## LaScO3 (I4/mcm): setting the density by changing the pressure

For LaScO3 (I4/mcm), the pressure is changed until the density is 6.053 g/cm³, within 0.020 g/cm³. All runs are done with SevenNet-0+D3(BJ) in SevenNet. Only the values 0, 2.5, 5, 7.5 and 10 GPa can be sampled in the calculations.

We start at 0 GPa. The result is 5.862 g/cm³. The value is too low at this point. We moved to 2.5 GPa, since pressure raises the density. The new value is 5.954 g/cm³.

From a straight line through the last two points, the target lies at about 5.2 GPa. The run at 5 GPa gives 6.043 g/cm³. This is within the tolerance of the target. The search ends here.

Below is the full list of runs, in the order in which they were made.

```
pressure (GPa)  density (g/cm³)
0                         5.862
2.5                       5.954
5                         6.043
```